Screening of crystals that contain potassium for a target value of band gap

For 16 crystals that contain potassium, the task is to find one whose band gap equals 3.9 eV within 0.3 eV, by calculating the band gap of single candidates in GPAW with MS2. Prior to these calculations, the structures had been relaxed using PBEsol.

The mean atomic mass of each candidate is already known and is listed below.

```
candidate          mean atomic mass (u)
KAu3Se2 (P-3m1)                     131
K4I3Cl (Pm-3m)                       72
K3Bi (Fm-3m)                         82
Rb2KCrF6 (Fm-3m)                     38
Rb2KFeF6 (Fm-3m)                     38
K2ICl (P4/mmm)                       60
KAlF4 (Cmmm)                         24
K4ZnAsP (R3m)                        47
KLi2CuO2 (I4mm)                      25
KF (rock salt)                       29
KLiTaNbO6 (F-43m)                    42
KNaH2 (P4/mmm)                       16
K4ICl3 (Pm-3m)                       49
K5AuP2 (P6_3/mmc)                    57
RbKAl2F8 (Cmmm)                      28
KNa2ScF6 (Fm-3m)                     24
```

The choice of candidates is guided by earlier results for crystals that contain potassium, in which a higher mean atomic mass mostly goes with a smaller band gap.

A first calculation for K3Bi gave a band gap of 0.5 eV. As the last result is too low, Rb2KCrF6, with a lower mean atomic mass (38 u), was calculated next and gave 3.8 eV. The search concludes with Rb2KCrF6, for which 3.8 eV is obtained, within tolerance of the target.